Screening crystals that contain indium for a given effective hole mass

The aim is to find, among 11 crystals that contain indium, one with an effective hole mass of 0.61 mₑ, to within 0.06 mₑ. Candidates are calculated one after another with WC, using FLEUR MaX-R8.1. Structural relaxation was done first, with PBE, and the calculations here were run on the resulting structures.

Earlier calculations give the following values of band gap for the candidates.

| candidate | structure | band gap (eV) |
|---|---|---|
| Y6ScInN8 | P2/m | 0.459 |
| Ga5InAs3P3 | P3m1 | 0.342 |
| AlGaIn2O6 | P-6m2 | 1.538 |
| In2CdTe2Se2 | C2 | 0.619 |
| YScAlInN4 | Pmm2 | 1.343 |
| LiInO2 | P-6m2 | 0.350 |
| In2BrCl | P4/mmm | 1.022 |
| GaInO3 | P6_3/mmc | 1.203 |
| AlIn2AsP2 | P3m1 | 0.693 |
| Y2ScInN4 | R-3m | 0.803 |
| YInN2 | I4_1/amd | 1.090 |

The choice is guided by a trend seen earlier for crystals that contain indium. Those with a larger band gap mostly show a larger effective hole mass.

Candidate 1 is AlIn2AsP2. The calculation gives 0.13 mₑ. Since the value lies below the target, we take YInN2, whose band gap is larger at 1.090 eV. Its result is 0.64 mₑ. That matches the target 0.61 mₑ within the tolerance, and the search ends after two runs.